# Matching a desired minimum direct gap within crystals of space group I-4m2

We search 13 crystals of space group I-4m2 for a minimum direct gap of 1.069 eV within 0.060 eV. The minimum direct gap of each candidate is calculated separately with PBE in GPAW. The structures were not relaxed with the method used here but with PBEsol. The mean atomic mass of each candidate is already known and is listed below.

```
candidate	mean atomic mass (u)
Cd2HgTe3	134.7
In3AsP2	80.2
Si2GeSnO8	31.3
AlGa2As2P	57.9
AlIn2As3	80.2
Al2InSb3	89.0
YTaSi2O8	37.8
Sc2GeTe4	96.1
AlIn2Sb3	103.7
Al2InP3	43.6
Al2InAs3	65.6
AlIn2P3	58.3
Si4SnC5	29.1
```

We rely on a trend found in earlier results for crystals of space group I-4m2. A higher mean atomic mass there mostly comes with a smaller minimum direct gap. This trend informs which candidate to try.

For Si4SnC5, the first candidate, the minimum direct gap is 1.216 eV. This result is too high, so the next candidate should have a higher mean atomic mass. It is Si2GeSnO8, with a mean atomic mass of 31.3 u, and gives 1.632 eV. Contrary to the expected trend, Si2GeSnO8 lies further from the target. The mean atomic mass alone does not decide the outcome. Since the value is too high, Al2InP3 is taken next for its higher mean atomic mass of 43.6 u. The result is 1.798 eV. The rule of thumb fails for Al2InP3, whose result moved away from the target. The mean atomic mass does not account for everything. Since the value is too high, Al2InAs3 is taken next for its higher mean atomic mass of 65.6 u. The result is 1.068 eV. The crystal therefore meets the target. No further candidates were examined.